**Search for a target density among crystals that contain cobalt**

Using PBEsol in VASP 6.6.1, I went through 9 crystals that contain cobalt one at a time to find one with a density of 10.9 g/cm³, allowing 0.2 g/cm³.

Here is the mean atomic mass for each candidate, which was known beforehand.

| candidate | mean atomic mass (u) |
|---|---|
| CoSi2 (CdI2 type) | 38 |
| FeCoPt2 (Pmmm) | 126 |
| V2CoRuSi2 (R-3m) | 53 |
| CoCu2Sn (Heusler) | 76 |
| MnCoNi5Pt (Immm) | 75 |
| MnCoSiGe (P2_1) | 54 |
| CoCuSi2As2 (R3m) | 55 |
| FeCoB2 (P2_1/m) | 34 |
| Al6Co2NiCuPt2 (Pmm2) | 66 |

I relied on a trend seen in earlier results for crystals that contain cobalt: a higher mean atomic mass mostly came with a higher density. The search began with CoSi2, for which I got 5.3 g/cm³. The result was below the target, so the next candidate needed a higher mean atomic mass. I chose MnCoNi5Pt (75 u), which gave 11.0 g/cm³. Since that was close enough to 10.9 g/cm³, this crystal was the one sought.